### Setting the transverse strain of In2O3 (R-3c) by strain along [0001] under uniaxial stress

Using GPAW 26.7.0 at the PBEsol level, we searched for the strain along [0001] under uniaxial stress giving In2O3 (R-3c) a transverse strain of 0.4 %, within 0.1 %. We can carry out calculations at -3, -1.5, +1.5 and +3 %, and at no other settings.

The run at +1.5 % comes out at -0.4 %. A crystal that is stretched in one direction usually shrinks across it, as is well established. With the value too low, the search moves to -1.5 % and obtains 0.4 %. That is within the tolerance of the target, so the search stops here.